The lattice parameter a of GaInN2 (P3m1) depends on the share of Ga replaced by Al. Runs with PBE in CP2K 2026.2 are used to find where it comes to 3.391 Å, within 0.003 Å. Runs can only be done at 0, 33.3, 66.7 and 100 %. Nothing in between is available.

The search begins at 100 %, with a result of 3.345 Å. Run 1 was at an end of the available range. The value was too low. The search continues on the one remaining side. Setting 33.3 % gives 3.389 Å. This meets the tolerance, which ends the search after two runs.